Calculations with PBE in GPAW 26.7.0 are carried out on 12 crystals that contain cobalt, one at a time, to find one with a formation energy of -0.85 eV/atom, within 0.05 eV/atom.

The table below gives the known mean atomic mass of every candidate.

```
candidate	mean atomic mass (u)
MgCo7O8 (P3m1)	35.30
HfCoPt2Si4 (Pm)	92.49
CoNi2RuSi8 (Cmmm)	41.84
MnCo2Pd (P4mm)	69.81
Ga2CoRu (P4/mmm)	74.86
Co3RuSi8 (C2/m)	41.88
Ti2CoNiO6 (R3)	30.94
Fe3Co2Ni (P-3m1)	57.35
Na2LiCo3O6 (C2/m)	27.14
LuCo3P2 (P6/mmm)	68.95
Co2SiGe (Pmn2_1)	54.65
Fe3Co2Ni (P4/mmm)	57.35
```

Previous calculations on crystals that contain cobalt show a tendency for the formation energy to be higher when the mean atomic mass is higher. This tendency informs the choice of the next candidate.

For Ga2CoRu, the first crystal considered, the calculation gives -0.27 eV/atom. As the result is too high, a candidate with a lower mean atomic mass is taken next. For Fe3Co2Ni (P-3m1) (57.35 u), the calculation gives -0.01 eV/atom. The calculation for Fe3Co2Ni (P-3m1) moves the result away from the target. Since this contradicts the rule of thumb, the mean atomic mass cannot be the only relevant factor. The search proceeds with the remaining candidates. Since the result exceeds the target, the next candidate should have a lower mean atomic mass. Ti2CoNiO6, at 30.94 u, is selected and yields -2.05 eV/atom. A linear estimate from the two most recent results puts the target near a mean atomic mass of 46.48 u. The nearest remaining candidate is Co3RuSi8 (41.88 u), which yields -0.39 eV/atom. Fitting a straight line to the last two points gives a mean atomic mass of roughly 38.85 u for the target. Among the candidates left, CoNi2RuSi8, with 41.84 u, is closest. Its result is -0.38 eV/atom. Contrary to expectation, the result for CoNi2RuSi8 is further from the target. The mean atomic mass alone does not account for the behaviour, and the search continues. Since the result exceeds the target, the next candidate should have a lower mean atomic mass. MgCo7O8, at 35.30 u, is selected and yields -0.86 eV/atom. This crystal meets the criterion, and no further candidates need to be examined.